**Search among films that contain niobium for a given density of states near the Fermi level**

Among 13 films that contain niobium, one is sought whose density of states near the Fermi level lies within 0.02 states/eV per atom of 1.92 states/eV per atom. The density of states near the Fermi level is obtained candidate by candidate from PBE calculations in Quantum ESPRESSO 7.5. Earlier calculations give the mean nearest-neighbour distance of every candidate, as set out in the following table.

\begin{tabular}{lrrr}
\hline
candidate & crystal structure & film & mean nearest-neighbour distance (Å) \\
\hline
NbSiC2(11-20) & R3m & 9.6 Å & 1.9161 \\
TiNb2C3(010) & Immm & 4.4 Å & 2.1264 \\
NbVCN(11-20) & P3m1 & 4.4 Å & 1.9970 \\
NbMo(100) & Cmmm & 6.5 Å & 2.6467 \\
Zr2Ti2NbN5(100) & C2/m & 9.1 Å & 2.0781 \\
NbSi2(0001) & P6\_422 & 11.0 Å & 2.5912 \\
NbMnP2(10-10) & P-3m1 & 11.5 Å & 2.3894 \\
Nb3Mn3Bi2As4(10-10) & – & 9 Å, Bi at the surface & 2.5622 \\
NbPd2MoSi2(100) & Pmn2\_1 & 3.7 Å & 2.4459 \\
Ti2NbN3(100) & C2/m & 19.4 Å & 2.0989 \\
HfNbO4(101) & P4/mmm & 8.7 Å & 2.1341 \\
ZrTiNb2N4(010) & C2/m & 4.7 Å & 2.0578 \\
TiNbCN(110) & P4/mmm & 6.6 Å & 2.1194 \\
\hline
\end{tabular}

For films that contain niobium, earlier calculations indicate that the density of states near the Fermi level is mostly higher where the mean nearest-neighbour distance is larger. The selection of candidates follows this trend.

Starting with Ti2NbN3(100), one obtains 0.44 states/eV per atom. The result falls short of the target. The next candidate is therefore NbMo(100), whose mean nearest-neighbour distance is larger at 2.6467 Å, and it yields 1.92 states/eV per atom. With the target of 1.92 states/eV per atom met within the tolerance, the search ends here, after two runs, with this crystal.